The question is which pressure brings the maximum zone-centre phonon frequency without LO shift of ZnAg2SnS4 (I-4) to 389 cm⁻¹, within 2 cm⁻¹. Calculations with LC-ωPBE in the unnamed plane-wave code answer it. The set of possible settings is limited to 0, 2, 4 and 8 GPa.

First setting: 2 GPa. Result: 395 cm⁻¹. Too high. A probe at 8 GPa is needed to find the direction. It yields 425 cm⁻¹. Fitting a straight line to the last two points puts the target at about 0.8 GPa. The run at 0 GPa, the nearest option, gives 384 cm⁻¹. Settings 0 GPa and 2 GPa are neighbours. Their results enclose 389 cm⁻¹. Neither is within the tolerance. The nearest result belongs to 0 GPa: 384 cm⁻¹. A linear estimate gives about 0.9 GPa.